Which of the crystals that contain barium has the wanted band gap

To find which of 11 crystals that contain barium comes within 0.10 eV of a band gap of 5.06 eV, I ran revPBE+D3(BJ) in CP2K for one candidate at a time. These values rest on structures relaxed with PBEsol.

The mean atomic mass of each candidate is already known and is listed below.

| candidate | structure | mean atomic mass (u) |
|---|---|---|
| Ba4Mg2In2Si3Ge | Fmm2 | 82 |
| BaSiN2 | Cmce | 48 |
| Ba8As4H2O | I4/mmm | 94 |
| BaSr3HF7 | Amm2 | 45 |
| BaSr | Cmmm | 112 |
| Ba2Bi3 | Immm | 180 |
| Ba2MgInSi2 | Pmm2 | 78 |
| Ba3SrSi4N8 | Cm | 45 |
| Ba5In4Te4S7 | Imm2 | 94 |
| Ba2MgInSiGe | Cm | 86 |
| Ba8Bi4H2O | I4/mmm | 130 |

Earlier results for crystals that contain barium show that those with a higher mean atomic mass mostly have a smaller band gap. I used this to choose the candidates.

First candidate: Ba2MgInSi2, giving 0.00 eV. Too low. I moved to a lower mean atomic mass with BaSr3HF7 (45 u), which gives 5.10 eV. This crystal is the one being sought, so the search ends after two runs.